Among 8 films that contain phosphorus, a crystal with an ionisation energy of 5.560 eV (tolerance 0.020 eV) is sought. Each candidate is calculated separately with PBE+D3(BJ) in VASP. Prior to these calculations, all structures were relaxed with PBE.

Values of band gap for all candidates are available from earlier calculations and are given in the table.

```
candidate         crystal structure                     film  band gap (eV)
Al2AsP(11-20)                  P3m1                    5.9 Å            1.1
In5AsP4(100)                   Imm2                    8.5 Å            1.1
Al2InSbP2(010)                    –  12 Å, Sb at the surface            0.3
GaP(10-10)                 wurtzite                    6.7 Å            1.6
Al3Ga2As3P2(100)               Imm2                    8.0 Å            1.2
Al5As2P3(11-20)                 R3m                    7.9 Å            1.3
Al2InAsP2(010)                    –  12 Å, As at the surface            1.0
AlGa2P3(010)                   Imm2                   11.7 Å            1.2
```

Earlier results for films that contain phosphorus show that those with a larger band gap mostly have a higher ionisation energy. This guides the choice of candidates. Candidate 1: Al2InSbP2(010). Calculated ionisation energy: 4.436 eV. Since the value falls short of the target, the search moves to a larger band gap. Al5As2P3(11-20), at 1.3 eV, gives 5.568 eV. This crystal is the one sought, and the search ends.